Calculations with PBEsol in VASP determine which pressure brings the volume per atom of GaIn3As2P2 (Amm2) to 24.640 Å³, within 0.040 Å³. Only the settings 0, 0.5, 1 and 2 GPa are accessible to the calculations.

The search starts at 0 GPa, which gives 25.369 Å³. With the result too high, the search turns to the side indicated by physics: pressure lowers the volume per atom. Accordingly, 1 GPa is run next and returns 24.990 Å³. A straight line through the last two runs reaches the target at about 1.92 GPa. The nearest available setting is 2 GPa, which gives 24.639 Å³. With this result inside the tolerance of the target, the search is complete.

The following table records each run in the sequence in which it was performed.

| pressure (GPa) | volume per atom (Å³) |
|---|---|
| 0 | 25.369 |
| 1 | 24.990 |
| 2 | 24.639 |